Target: formation energy of -0.9615 eV/atom (tolerance 0.0300 eV/atom). Candidates: 11 crystals that contain molybdenum. Method: LDA, CP2K, one candidate per run.

Values of the mean nearest-neighbour distance, known from earlier calculations, are:

| candidate | structure | mean nearest-neighbour distance (Å) |
|---|---|---|
| MoAs | NiAs type | 2.52 |
| Mo3Se2S4 | Cm | 2.41 |
| Ti3MoSi4 | Pmmm | 2.54 |
| Mo2Te3Se | P-6m2 | 2.66 |
| MoSbBr | P-6m2 | 2.70 |
| MoTeSe | P3m1 | 2.58 |
| CrMoS4 | P-6m2 | 2.32 |
| ZrMoPBr | Pmm2 | 2.55 |
| MoAs | P6_3/mmc | 2.52 |
| MoAsBr | R3m | 2.54 |
| ZrMoN2 | P-3m1 | 2.20 |

For crystals that contain molybdenum, earlier results indicate that the formation energy is mostly higher where the mean nearest-neighbour distance is larger. Candidates are selected accordingly. The search starts with CrMoS4, which gives -1.0080 eV/atom. This is too low, so a crystal with a larger mean nearest-neighbour distance is next: Mo3Se2S4, with 2.41 Å. It gives -0.9614 eV/atom. This crystal fits the search, which ends after two runs.